Finding the strain along [1-100] under uniaxial stress that gives WMoSe2S2 (P-6m2) a wanted volume per atom

Here we search for the strain along [1-100] under uniaxial stress that gives WMoSe2S2 (P-6m2) a volume per atom of 19.344 Å³, within 0.010 Å³, using r2SCAN+D3(BJ)-ATM in the unnamed code. Only the settings -0.75, 0, +0.75 and +1.5 % are available for runs.

The first run, at 0 %, gives 19.436 Å³. So far the result is too high. We know that stretching a crystal usually gives it more volume, so we move to −0.75 % and get 19.348 Å³. That is close enough to 19.344 Å³, so we stop.